### Finding the share of Ge replaced by Si that gives GeC (rock salt) the wanted Young's modulus

I searched for the share of Ge replaced by Si that gave GeC (rock salt) a Young's modulus of 247.32 GPa within 10.00 GPa, calculating each setting with MACE-MPA-0 in MACE. The calculations could only be run at 0, 25, 50, 75 and 100 %.

I started at 75 %, which gave 372.19 GPa. The value was above the target, but a single run gave no direction, so I tried 50 % as well. That gave 329.26 GPa. From a linear estimate based on the last two runs, the target lay at about 2 %. I used 0 %, the nearest setting available, and got 246.62 GPa. Since that was close enough to 247.32 GPa, no further runs were needed.